## Crystals that contain tellurium: selection by shear modulus

Objective: a shear modulus of 33.2 GPa ± 0.7 GPa among 10 crystals that contain tellurium. Method: Stillinger-Weber in LAMMPS, one candidate per run. Starting point: volume per atom per candidate, from earlier calculations.

```
candidate           volume per atom (Å³)
ZnCdTe2 (Cm)                      31.045
Zn3Hg3Te5Se (P31m)                29.764
Zn5HgTe6 (Pm)                     29.204
Zn3TeSe2 (Imm2)                   24.741
Hg4TeS3 (I-42m)                   27.039
Zn7CdTe2S6 (P3m1)                 22.732
Zn2TeSe (P-4m2)                   25.643
Hg8Te7Se (Pmm2)                   32.965
HgTe (P6_422)                     31.337
ZnHg2Te3 (Imm2)                   31.814
```

In earlier results for crystals that contain tellurium, volumes per atom and shear moduli mostly moved in opposite directions: a larger volume per atom, a lower shear modulus. This trend guides the selection here.

Hg8Te7Se is calculated first and gives 14.8 GPa. This is too low, so a crystal with a smaller volume per atom is next: Zn2TeSe, with 25.643 Å³. It gives 31.7 GPa. A straight line through the two latest points meets the target near a volume per atom of 24.993 Å³, so Zn3TeSe2 (24.741 Å³) is chosen. Result: 33.1 GPa. This crystal meets the target, and no further candidates need to be checked.